### Which of the crystals of space group Cmmm has the wanted density?

The goal is a density of 4.42 g/cm³, within 0.20 g/cm³. The candidates are 8 crystals of space group Cmmm. We calculate them one after the other with PET-MAD-S 1.6, using UPET 0.3.1. The mean atomic mass of each candidate is already known. It is listed below.

```
candidate   mean atomic mass (u)
SiGeO4                     27.45
HfTaSi2                   103.90
WSO2                       61.97
Si3GeO8                    23.74
MgZnF4                     27.61
NaAsF4                     28.98
TiMo                       71.91
ZrTaCo4Si4                 62.02
```

Among crystals of space group Cmmm, the density is mostly higher where the mean atomic mass is higher. This is known from earlier results. We choose candidates with it in mind.

The first candidate is HfTaSi2. The calculation gives 10.40 g/cm³.

The result is too high. Next comes a crystal with a lower mean atomic mass. We take NaAsF4 (28.98 u) and get 3.42 g/cm³.

The value is below the target. So the next crystal should have a higher mean atomic mass. WSO2 has 61.97 u, and it gives 5.66 g/cm³.

Result of the search: none. The wanted crystal should have a mean atomic mass above 28.98 u and below 61.97 u. This follows from the search rule and the results so far. But no candidate we have not yet tried is in that range. The closest we got was 3.42 g/cm³, for NaAsF4.